**TeO3 (R-3c): setting the lattice parameter c with the pressure**

The question here is at which pressure the lattice parameter c of TeO3 (R-3c) reaches 13.105 Å, within 0.009 Å. We answer it with PET-MAD-S 1.6 calculations in UPET. The available settings are limited to 0, 5, 10 and 15 GPa.

The first run, at 0 GPa, gives 13.157 Å. Our current value is too high, and pressure usually shortens the lattice parameters. The search therefore moves to 5 GPa, which gives 13.101 Å. This lies within the tolerance around the target of 13.105 Å, and the search stops after two runs. Between the runs, the value would pass exactly 13.105 Å at about 4.64 GPa, judging by interpolation.